For ZnO (zinc blende), we look for the pressure that gives a band gap of 0.72 eV, to within 0.01 eV. Each run is a WC calculation in FLEUR MaX-R8.1. Before these calculations, the structures were relaxed with a different method, PBEsol. We can carry out runs at 0, 5, 10 and 15 GPa and at no other settings.

Our first calculation is made at 0 GPa. It gives 0.61 eV. An extreme setting was used first, and it produced a value below what we want. The search can only go one way from there. The next run, with 10 GPa, gives 0.69 eV. The last two points, joined by a straight line, reach the target at about 13.8 GPa. At 15 GPa, the nearest setting, the result is 0.72 eV. That is close enough to the target of 0.72 eV, so we stop.